We are looking for a band gap of 2.8 eV, within 0.2 eV, among 10 crystals that contain nitrogen. The band gap is calculated for one crystal at a time, with G0W0@r2SCAN in VASP 6.6.1. Before these calculations, the crystal structures had been relaxed with r2SCAN. The candidates and their known mean atomic mass are as follows.

| candidate | mean atomic mass (u) |
|---|---|
| Sc2In2N3F3 (C2) | 41.86 |
| Si2GeSn3N8 (Cm) | 42.64 |
| KN3 (R-3m) | 20.28 |
| ZnWN2 (P6_3/mmc) | 69.31 |
| Zr2CN4 (P-3m1) | 35.78 |
| MgCN2 (R-3m) | 16.08 |
| Ti2CN4 (P-3m1) | 23.40 |
| AlGa2N3 (Imm2) | 34.74 |
| YSc2InN4 (C2/m) | 43.71 |
| Al4PN3 (Pm-3m) | 22.62 |

To choose the next candidate, we use a trend from earlier results for crystals that contain nitrogen: where the mean atomic mass is higher, the band gap is mostly smaller.

1. We start with AlGa2N3, which gives 4.1 eV.
2. Since the result exceeds the target, the next candidate has a higher mean atomic mass. This is YSc2InN4 (43.71 u), which gives 1.8 eV.
3. A linear estimate from the last two results suggests a mean atomic mass of roughly 39.81 u. We take Sc2In2N3F3, whose mean atomic mass of 41.86 u is nearest, and get 3.0 eV.

So this crystal is the one we were looking for.